**Finding the pressure that gives BaCaSeO (P4/mmm) a wanted density**

For BaCaSeO (P4/mmm), we search for the pressure that yields a density of 4.535 g/cm³, allowing a deviation of 0.020 g/cm³. Each trial is a calculation with PBE in Quantum ESPRESSO. A run is possible at each of 0, 1.5, 3 and 4.5 GPa, and these are the only settings we can use.

The first run, at 4.5 GPa, gives 4.761 g/cm³. The result up to this point is too high. It is known that pressure raises the density, so the setting has to be shifted accordingly, and with 1.5 GPa the calculation gives 4.537 g/cm³. With this result inside the tolerance, the search stops, having taken two runs in total.